### Ionisation energy screening across films with (110) faces that contain phosphorus

Question: which of 8 films with (110) faces that contain phosphorus has an ionisation energy of 5.78 eV, within 0.07 eV? The ionisation energy is calculated with r2SCAN in GPAW 26.7.0, one candidate at a time. The mean nearest-neighbour distance of each candidate, known from earlier calculations, is listed below.

```
candidate,crystal structure,film,mean nearest-neighbour distance (Å)
GaP(110),zinc blende,9.7 Å,2.351
SrCaPCl(110),P4/mmm,12.1 Å,2.879
TaP(110),I4_1md,8.3 Å,2.473
Ti2Rh2AsP(110),–,"8 Å, P at the surface",2.437
BP(110),zinc blende,11.2 Å,1.935
Al7As5P2(110),–,"14 Å, P at the surface",2.407
AlP(110),zinc blende,9.7 Å,2.342
CdGeP2(110),I-42d,4.0 Å,2.307
```

For films with (110) faces that contain phosphorus, earlier results indicate that the ionisation energy is mostly lower when the mean nearest-neighbour distance is larger. This is used to select candidates.

First, SrCaPCl(110) is calculated, giving 3.50 eV. The result is too low. CdGeP2(110), with a smaller mean nearest-neighbour distance of 2.307 Å, follows and gives 5.82 eV. With a deviation from 5.78 eV inside the tolerance, this crystal is the one sought.